Biaxial strain in the (100) plane needed for a target in-plane stress in BaSrO4 (Cmmm)

Target: an in-plane stress of 0.8 GPa for BaSrO4 (Cmmm), within 0.2 GPa. Setting varied: biaxial strain in the (100) plane. Method: PBEsol+D3 in SIESTA 5.4.2. The data set covers -1, -0.5, +0.5 and +1 % and no other settings.

Run 1 is at -0.5 %. The result is -1.0 GPa. The current value is too low. The next setting is +0.5 %, because more stretching needs more tensile stress. The result is 0.9 GPa. This is close enough to 0.8 GPa. The search is complete. The runs can be interpolated. This puts exactly 0.8 GPa at about +0.447 %.